**Thickness of a film with (11-20) faces as a handle on the mean nearest-neighbour distance of ZnO (wurtzite)**

So, for ZnO (wurtzite), we're looking for the thickness of a film with (11-20) faces where the mean nearest-neighbour distance comes out at 1.923 Å, within 0.001 Å. Each run is a MACE-MPA-0+D3(BJ) calculation in MACE 0.3.16. Here the choice is fixed in advance: a run is possible at 4.9, 6.6, 8.2 and 9.9 Å and at no other setting.

We start at 8.2 Å and get 1.948 Å. Too high, then. With a single point there's no telling which direction helps, so we try 6.6 Å and get 1.933 Å. We moved toward the target but fell short. Continuing in the same direction to 4.9 Å gives 1.923 Å. So we are within the tolerance of the target and can stop here.